The question for RbYS2 (R-3m) is which biaxial strain in the (11-20) plane puts its mean nearest-neighbour distance at 2.924 Å, allowing 0.002 Å either way. We find out with PBE calculations in VASP 6.6.1. The settings available for the runs were -2, -1, 0, +1 and +2 %, and no others.

Starting with 0 %, we get 2.918 Å. The value so far is too low. Since stretching a crystal usually moves its atoms apart, the next setting should lie on the side that corrects this, so we try +2 %, which gives 2.931 Å. A linear estimate from the last two runs puts the target near +0.9 %, so we run at +1 %, the closest setting available, and get 2.924 Å. With this result inside the tolerance, we can stop the search.